### Adjustment of biaxial strain in the (001) plane for a prescribed mean nearest-neighbour distance of CaBrCl (P2/m)

At which biaxial strain in the (001) plane does the mean nearest-neighbour distance of CaBrCl (P2/m) reach 2.775 Å, within 0.002 Å? This is determined by calculations with PBEsol in VASP. No settings other than -2.4, -1.2, 0, +1.2 and +2.4 % were considered in the calculations.

At 0 %, the first run yields 2.769 Å. The next run used +2.4 %, which gave 2.780 Å. This setting was chosen on the side indicated by physics, since stretching a crystal usually moves its atoms apart and the preceding value was too low. A linear estimate through the last two results gives about +1.3 %. The closest available setting, +1.2 %, is used next and yields 2.772 Å. No setting met the tolerance. The target 2.775 Å lies between the results for the neighbouring settings +1.2 % and +2.4 %, but neither result falls within the tolerance. The closest result, 2.772 Å, was obtained with +1.2 %. A linear interpolation between the two results reaches the target at about +1.7 %.